At which thickness of a film with (110) faces does GaP (zinc blende) reach a minimum direct gap of 2.19 eV, within 0.02 eV? r2SCAN calculations in GPAW answer this. Each structure was first relaxed with PBE. The calculations can be run at 3.9, 7.8, 11.7 and 15.6 Å and at no other setting.

The first run, at 3.9 Å, gives 2.41 eV. Since the first run, at an end setting, already gave a value that is too high, only one side is left. Next: 11.7 Å, giving 2.11 eV.

The target lies between the results at 3.9 Å and 11.7 Å, so 7.8 Å comes next and gives 2.18 eV. This matches 2.19 eV within the tolerance. The search ends after three runs.